Target: a volume per atom of 30.24 Å³ for Au2BrCl (I4_1md), within 0.06 Å³. The setting to vary is the biaxial strain in the (001) plane. All runs use PBE in Quantum ESPRESSO. Settings are fixed in advance. They are -3.6, -2.4, -1.2 and 0 %, and runs are possible at these only.

First run: at -3.6 %, the value is 29.05 Å³.
The value so far is too low. It is known that stretching a crystal usually gives it more volume. The next setting is therefore -1.2 %. It gives 29.80 Å³.
A straight line through the last two runs reaches the target at about +0.2 %. The nearest available setting is 0 %. It gives 30.23 Å³.
That is close enough to 30.24 Å³. No further runs are needed.